Among 12 bromine-doped crystals we look for a crystal whose substitution energy is -0.34 eV to within 0.06 eV. Each candidate is calculated separately with PET-OMat-S+D3(BJ), using UPET. Earlier calculations give the following values of distance to the site's neighbours for the candidates.

| candidate | crystal structure | defect | mean distance to neighbours (Å) |
|---|---|---|---|
| WSeS | P-6m2 | Br-doped, cell of 24 atoms | 2.583 |
| Bi3Te2Se | P3m1 | Br-doped, cell of 36 atoms | 3.084 |
| CdS | wurtzite | Br-doped, cell of 36 atoms | 2.846 |
| MgZnSe2 | R-3m | Br-doped, cell of 52 atoms | 2.857 |
| Mo4TeSeS6 | Pm | Br-doped, cell of 24 atoms | 2.609 |
| Li3PSeS3 | Cm | Br-doped, cell of 64 atoms | 2.550 |
| W2Se3S | P3m1 | Br-doped, cell of 24 atoms | 2.609 |
| ZrHfSeS3 | P3m1 | Br-doped, cell of 24 atoms | 2.774 |
| SbSeI | Pnma | Br-doped, cell of 24 atoms | 2.970 |
| PtSnSe2S2 | Pm | Br-doped, cell of 24 atoms | 2.822 |
| Zr2TeSO2 | P2_1 | Br-doped, cell of 24 atoms | 2.767 |
| HfSnS4 | Imma | Br-doped, cell of 24 atoms | 2.874 |

For bromine-doped crystals, earlier results suggest that a larger distance to the site's neighbours usually comes with a lower substitution energy, so the choice follows that trend.

First, Br-doped W2Se3S is calculated, with a substitution energy of 1.29 eV. The result is above the target. The next candidate should have a larger distance to the site's neighbours, and Br-doped SbSeI (distance to the site's neighbours 2.970 Å) gives -0.04 eV. The last two points, taken on a straight line, give about 3.051 Å as the distance to the site's neighbours for the target. The nearest remaining crystal is Br-doped Bi3Te2Se, at 3.084 Å, and it yields -0.36 eV. This crystal is the one sought, and the search ends.